We determine the biaxial strain in its plane at which the mean nearest-neighbour distance of NbMoS4 (single layer) reaches 2.438 Å, within 0.001 Å, using PBE calculations in GPAW 26.7.0. Calculations are available only at -2, -1, 0, +1 and +2 %.

Starting at 0 %, we obtain 2.432 Å.

It is known that stretching a crystal usually moves its atoms apart. As the result was too low, the search moved to +1 % and obtained 2.438 Å. This result lies within the tolerance, which ends the search after two runs.